## Finding the biaxial strain in the (0001) plane at which Na2MgSn (P6_3/mmc) attains a chosen volume per atom

At what biaxial strain in the (0001) plane does Na2MgSn (P6_3/mmc) reach a volume per atom of 28.8 Å³, within 0.1 Å³? I addressed this with a series of PET-OMat-S calculations in UPET. Calculations can be carried out only at the following settings: -3, -1.5, 0, +1.5 and +3 %.

The initial calculation at 0 % resulted in 28.1 Å³. Given that stretching a crystal usually gives it more volume, and that the value so far was too low, the appropriate next setting was +1.5 %. At this setting I found 28.8 Å³. This is close enough to 28.8 Å³ to fall within the tolerance, so no further runs were needed.